### Biaxial strain in the (0001) plane as a means of setting the mean nearest-neighbour distance of MoP (WC type)

This study identifies, by calculation, the biaxial strain in the (0001) plane required for the mean nearest-neighbour distance of MoP (WC type) to equal 2.423 Å within 0.001 Å. All runs use LDA as implemented in CP2K. The search is restricted to the discrete settings -2.4, -1.6, -0.8 and 0 %.

An initial run at 0 % yields 2.429 Å. The present value is too high. Because stretching a crystal usually moves its atoms apart, the appropriate next setting is -1.6 %, and this yields 2.417 Å. From a linear estimate through the last two points, the target should lie at roughly -0.80 %. At -0.8 %, the closest available setting, we obtain 2.423 Å. The result agrees with 2.423 Å to within the tolerance, so the search ends here, after three runs in total.